Which of 13 sheets that contain sulfur has an electron affinity of 4.265 eV, to within 0.090 eV? To find out, the electron affinity is calculated for one candidate at a time with optB88-vdW in SIESTA. The mean nearest-neighbour distance of every candidate is known from earlier calculations and is listed here.

| candidate | form | mean nearest-neighbour distance (Å) |
|---|---|---|
| ZrHfS4 | 2 layers | 2.559 |
| SnS2 | single layer | 2.634 |
| ZrMoS4 | single layer | 2.478 |
| NbS2Cl2 | 2 layers | 2.363 |
| Al2SeS | single layer | 2.423 |
| InS | single layer | 2.578 |
| WS2 | single layer | 2.436 |
| AlS | single layer | 2.352 |
| Pt2SnS6 | single layer | 2.452 |
| HfS2 | single layer | 2.557 |
| GaS | parallel, S over S | 2.381 |
| ZrSnS4 | single layer | 2.591 |
| ZrHfSe2S2 | single layer | 2.596 |

Earlier results for sheets that contain sulfur show that those with a larger mean nearest-neighbour distance mostly have a larger electron affinity as well, which helps to guide the choice.

The search opens with Al2SeS, and the result is 4.023 eV. Too low, so we turn to a larger mean nearest-neighbour distance, choosing Pt2SnS6 (2.452 Å), which gives 4.720 eV. A straight line through the last two results puts the target at a mean nearest-neighbour distance of about 2.433 Å. The nearest of the remaining candidates is WS2, at 2.436 Å, and it gives 4.212 eV. That settles it: this is the crystal that meets the target of 4.265 eV.